This entry searches for the strain along [001] under uniaxial stress at which the density of CuPt3 (Pmmm) is 18.33 g/cm³, allowing 0.01 g/cm³. MACE-MPA-0 calculations in MACE 0.3.16 supply the values. Runs are possible only at the following settings: -2.4, -1.2, 0, +1.2 and +2.4 %.

I start at 0 %, which gives 18.19 g/cm³.

The value so far is too low. Since stretching a crystal usually lowers its density, the next run moves to -1.2 %, which gives 18.25 g/cm³.

Linearly, the last two runs point to about -2.8 %. The run at -2.4 %, as close as the settings allow, gives 18.33 g/cm³.

This meets the target of 18.33 g/cm³ within the tolerance, which ends the search.